The question is which of 14 crystals that contain gallium has a minimum direct gap of 1.7 eV, within 0.1 eV. The minimum direct gap is calculated for one candidate at a time with PBE+D3 in CP2K 2026.2.

The table below lists one value per candidate. That value is the volume per atom, taken from earlier calculations.

| candidate | structure | volume per atom (Å³) |
|---|---|---|
| Al2GaAs2P | Cm | 22.340 |
| LuGa3O6 | Cm | 12.050 |
| Ga4InP5 | I-4m2 | 21.673 |
| GaAl3N4 | Cm | 10.775 |
| Ga2TeSe | P3m1 | 28.282 |
| GaAlAs2 | P-4m2 | 23.316 |
| Ga3InP4 | Amm2 | 21.988 |
| LiGaH4O4 | P2/m | 7.829 |
| LuGa2InO6 | P-3m1 | 12.095 |
| GaAs | zinc blende | 23.503 |
| Al3Ga2Sb4As | Imm2 | 28.398 |
| GaInSe2 | P3m1 | 27.744 |
| AlGa3AsP3 | Cm | 21.256 |
| GaIn3P4 | P-43m | 24.629 |

Earlier results for crystals that contain gallium show a trend. Those with a larger volume per atom mostly have a smaller minimum direct gap. This guides the choice of candidate.

1. For Ga3InP4, the first candidate, the minimum direct gap is 0.9 eV.
2. This is below the target. The next candidate should have a smaller volume per atom. The choice is AlGa3AsP3 (21.256 Å³), which gives 1.3 eV.
3. The value is too low. The search moves to a smaller volume per atom. For LuGa2InO6, with 12.095 Å³, the result is 1.7 eV.

The candidate LuGa2InO6 meets the target with 1.7 eV. The search took three runs.